Finding the biaxial strain in the (0001) plane that gives HfTi4Se7S3 (P3m1) a set density

We want the biaxial strain in the (0001) plane at which the density of HfTi4Se7S3 (P3m1) reaches 5.41 g/cm³, within 0.02 g/cm³. r2SCAN+D3(BJ) calculations in VASP answer this. Our data set gives results at -2.4, -1.2, 0, +1.2 and +2.4 % only.

We begin with 0 %. This gives 5.21 g/cm³.

Here stretching a crystal usually lowers its density. Our result is too low, so −2.4 % is the sensible next step. It yields 5.40 g/cm³.

The result is within the tolerance, so no further run is needed.